The task: among 12 crystals that contain germanium, find one with a maximum zone-centre phonon frequency without LO shift of 757.6 cm⁻¹, within 30.0 cm⁻¹. Each candidate takes a PET-MAD-S 1.6 calculation in UPET, run one after another.

We start from the mean nearest-neighbour distance values of the candidates, which come from earlier calculations:

| candidate | structure | mean nearest-neighbour distance (Å) |
|---|---|---|
| ZrTiSiGe | Pmmm | 2.69 |
| Si11Ge | P3m1 | 2.36 |
| SiGe2SnO8 | Cmm2 | 1.85 |
| Zr8Si7Ge | C2/m | 2.70 |
| Si3Ge2PbC2 | Cm | 2.11 |
| Cu2GePbS4 | I-4 | 2.35 |
| TiW2Si5Ge | I4mm | 2.61 |
| Ge6TeSe5 | C2/m | 2.65 |
| Ge4Pb7C3 | R3m | 2.50 |
| Ge3SnPb4 | R3m | 2.75 |
| InAg4Ge | P-6m2 | 2.78 |
| HfSi3Ge2C2 | Cmm2 | 2.05 |

For crystals that contain germanium, earlier results suggest that the maximum zone-centre phonon frequency without LO shift is mostly lower when the mean nearest-neighbour distance is larger. We let this guide the search.

We start with SiGe2SnO8. Its maximum zone-centre phonon frequency without LO shift comes out as 861.9 cm⁻¹.

This lies above the target. A crystal with a larger mean nearest-neighbour distance comes next, namely HfSi3Ge2C2 (2.05 Å), and the result is 745.1 cm⁻¹.

So this is the crystal we wanted, found after two runs.